At which strain along [010] under uniaxial stress does the band gap of SrSnO3 (Imma) reach 3.723 eV, within 0.010 eV? Calculations with DD-PBE0 in VASP 6.6.1 answer this. All calculations start from structures relaxed with HSE06. Results can be obtained at 0, +1.2, +2.4 and +3.6 % only.

A first calculation at 0 % yields 4.004 eV. The first run used an end setting. Its result is too high. So the remaining candidates all lie on one side. The run at +1.2 % comes next. It yields 3.909 eV. The linear estimate from the last two runs is about +3.5 %. The next run uses the nearest available setting, +3.6 %, and gives 3.728 eV. This matches the target of 3.723 eV within the tolerance. The search stops here.